Ti2MoN3 (I4/mmm): finding the right pressure for a target lattice parameter a

Take Ti2MoN3 (I4/mmm). Which pressure gives it a lattice parameter a of 2.976 Å, to within 0.003 Å? We'll find out by running PET-MAD-S 1.6 in UPET 0.3.1. The choices are 0, 4, 8, 12 and 16 GPa. Those are the only settings we can run.

The first run is at 0 GPa, and it gives 3.018 Å. The last value was too high. We know pressure usually shortens the lattice parameters. That tells us the side to search. 4 GPa is next, and it gives 3.004 Å.

The straight line through the last two results reaches the target near 12.0 GPa. So next is 12 GPa, the closest we have. That gives 2.978 Å. Close enough to 2.976 Å. We can stop.